Searching crystals of three elements for a target band gap

The target is a band gap of 1.1 eV, within 0.1 eV. The candidates are 10 crystals of three elements. Each is calculated in turn with LDA in GPAW. All structures had been relaxed with r2SCAN before this step.

The following table shows the mean atomic mass for each candidate. These values are known in advance.

```
candidate                  mean atomic mass (u)
Ti3Rh2Mo (P4/mmm)                         74.23
In4CuAu (P4/mmm)                         119.97
Ba2PbO4 (Pbam)                            77.98
BiSeBr (Pnma)                            122.62
CsCdF3 (cubic perovskite)                 60.46
Si2SnO6 (C222)                            30.10
Hg2TeS (R3m)                             140.21
CdPbS2 (P3m1)                             95.93
Ca2PI (R-3m)                              59.51
AlSbAs2 (Pmn2_1)                          74.65
```

The choice rests on earlier results for crystals of three elements. There, a higher mean atomic mass mostly comes with a smaller band gap.

We start with Hg2TeS. The result is 0.0 eV.

The value falls short of the target. We pick a lower mean atomic mass. In4CuAu has 119.97 u and yields 0.0 eV.

Too low. The next candidate needs a lower mean atomic mass. We take Ba2PbO4, at 77.98 u. The result is 1.2 eV.

That is the crystal we wanted. The search took three runs.